Using the unnamed code with HSE06+D3(BJ), we search for the pressure that brings the band gap of HC5SIO (P2_1/c) to 1.053 eV within 0.040 eV. The accessible settings are restricted to 0, 1.5, 3, 4.5 and 6 GPa.

We begin at 6 GPa and obtain 0.793 eV. An end setting was tried first, and its result fell below the target. Settings on one side are left, so 4.5 GPa is run next, yielding 0.947 eV.

A linear estimate from the last two runs points to about 3.5 GPa. We run the nearest setting, 3 GPa, and obtain 1.140 eV. The search ends without a match. The target of 1.053 eV falls between the results for 3 GPa and 4.5 GPa, adjacent settings, yet neither is within tolerance. The nearest is 3 GPa (1.140 eV). Interpolating linearly, the target would be reached at about 3.7 GPa.